The task: find, among 10 crystals of space group I4/mmm that contain gold, a crystal whose Grüneisen parameter is 2.425, within 0.040. Each candidate gets its own PET-OMAD-S calculation in UPET. The table lists the shear modulus of every candidate, taken from earlier calculations.

| candidate | shear modulus (GPa) |
|---|---|
| CuAuSn | 29.9 |
| LuAu2 | 41.8 |
| InAu2 | 9.8 |
| ZrAu2 | 38.9 |
| ScAu2 | 51.3 |
| AuPdSn | 30.1 |
| Au2Sn | 16.2 |
| HfAu2 | 36.2 |
| YAu2 | 43.9 |
| SrAu2Si2 | 43.3 |

For crystals of space group I4/mmm that contain gold, earlier results link a higher shear modulus to a smaller Grüneisen parameter in most cases. We let this steer the search. First we calculate LuAu2, which gives a Grüneisen parameter of 2.329. The value is too low. Next comes ZrAu2, whose shear modulus of 38.9 GPa is lower, and it gives 2.444. The result lies within the tolerance of the target, which makes this the crystal we seek.